Which biaxial strain in the (001) plane gives K2TaNbO6 (P4/mmm) a band gap of 1.47 eV, within 0.01 eV? Runs with PBEsol in VASP settle it. The search is limited to -1, 0, +1 and +2 %, as runs at other settings are not possible.

Starting at 0 % gives 1.56 eV. The result is too high, and a single run cannot tell which way to move. At +1 % it is 1.52 eV.

A linear estimate from the last two runs puts the target near +2.2 %. The closest setting, +2 %, gives 1.47 eV. The result lies within the tolerance, so no further run is needed.